The task is to find, among 14 films with (001) faces, a crystal with an ionisation energy of 8.581 eV, within 0.200 eV. Each candidate is calculated in turn with r2SCAN in VASP. Structural relaxation was done in a separate step with PBE, ahead of these calculations. The table below lists the band gap for every candidate, taken from earlier calculations.

```
candidate      crystal structure                     film  band gap (eV)
HfO2(001)               I4_1/amd                    5.3 Å           4.31
MgGeO3(001)                 C2/c                   10.3 Å           2.60
HfSi2O6(001)                   –   8 Å, Hf at the surface           1.46
TaAlO4(001)                 C2/m                    6.2 Å           4.79
KF(001)                rock salt                   16.3 Å           6.00
ZnAs(001)                   Pbca                    3.8 Å           1.26
CdSb(001)                   Pbca                    8.7 Å           0.96
KSbS2(001)                  C2/c                   14.8 Å           1.64
SrO(001)               rock salt                    7.8 Å           2.82
Ba2Sr3O5(001)                  –  13 Å, Ba at the surface           1.62
GeO2(001)                      –   11 Å, O at the surface           2.56
SiO2(001)                      –    9 Å, O at the surface           4.08
AgCl(001)              rock salt                    8.4 Å           1.65
LaNbO4(001)               I4_1/a                    8.8 Å           4.28
```

In earlier results for films with (001) faces, band gap and ionisation energy mostly rise together: a larger band gap tends to mean a higher ionisation energy.

For CdSb(001), the first candidate, we obtain 4.667 eV. That is too low, so the next candidate should have a larger band gap: SiO2(001), with 4.08 eV. It gives 8.498 eV. SiO2(001) meets the target with 8.498 eV, after two runs.